A shortest interatomic distance of 2.589 Å, within 0.003 Å, was sought for MoSi2 (I4/mmm) by varying the isotropic strain. All runs were performed with LDA in the unnamed plane-wave code. No settings other than -3, -2.5, -2, -1.5, -1, -0.5, 0, +0.5, +1, +1.5, +2, +2.5 and +3 % can be used in the calculations.

At 0 %, the first calculation yielded 2.564 Å.

Because stretching the lattice lengthens the bonds, a value that is too low indicates on which side the next setting should lie. Accordingly, +2.5 % was tried, with a result of 2.606 Å.

A straight line through the last two runs reaches the target at about +1.49 %. The nearest available setting, +1.5 %, gave 2.590 Å.

This result is within the tolerance, so the search was concluded.